We search 12 crystals of four elements for one with a maximum zone-centre phonon frequency without LO shift of 793.3 cm⁻¹ to within 20.0 cm⁻¹, computing each candidate in turn with PBEsol in Quantum ESPRESSO. For each candidate, the bulk modulus is known from earlier calculations and is listed below.

| candidate | structure | bulk modulus (GPa) |
|---|---|---|
| AlGa3In2N6 | P31m | 170 |
| BaCaNb2O6 | Fm-3m | 190 |
| ZrGe2SnO8 | Cmmm | 214 |
| AlIn2AsP2 | P3m1 | 69 |
| AlGaIn2Sb4 | P-42m | 46 |
| ZnBeCdTe3 | P3m1 | 49 |
| CaZnSbF | P4/nmm | 56 |
| LiZrAlPd | F-43m | 123 |
| Al4SbAs2P | P-42m | 70 |
| ZrBN2Cl | I-4m2 | 142 |
| YAlGa2N4 | P-42m | 163 |
| Al4CoPtRu2 | P4/mmm | 208 |

Prior data on crystals of four elements link a higher bulk modulus with a higher maximum zone-centre phonon frequency without LO shift in most cases. This relation directs the search.

Starting with LiZrAlPd, we obtain a maximum zone-centre phonon frequency without LO shift of 411.4 cm⁻¹.

To raise the result, the search moves to a higher bulk modulus with BaCaNb2O6 (190 GPa), which gives 753.2 cm⁻¹.

Linear estimation gives a bulk modulus of about 198 GPa for the target. Among the candidates left, Al4CoPtRu2 lies nearest at 208 GPa, and its result is 404.1 cm⁻¹.

The rule of thumb fails for Al4CoPtRu2, whose result moved away from the target. The bulk modulus alone does not decide the outcome. Since the value lies below the target, we choose ZrGe2SnO8, a crystal with a higher bulk modulus (214 GPa). It returns 787.2 cm⁻¹.

With the target of 793.3 cm⁻¹ met, this crystal is the one sought, found after four runs.